Which share of La replaced by Sc gives LaP (rock salt) a mean nearest-neighbour distance of 2.93 Å, within 0.02 Å, is determined here by calculations with PBEsol in VASP 6.6.1. Runs could be performed at 0, 25, 50, 75 and 100 % and at no other settings.

A first calculation at 100 % gives 2.63 Å. With the first run placed at the extreme end of the range and its result too low, the search could only move in one direction. 50 % was therefore tried next, giving 2.82 Å. A straight line through the last two runs reaches the target at about 21 %. The nearest available setting is 25 %, which gives 2.92 Å. That result is within the tolerance, and no further runs were needed.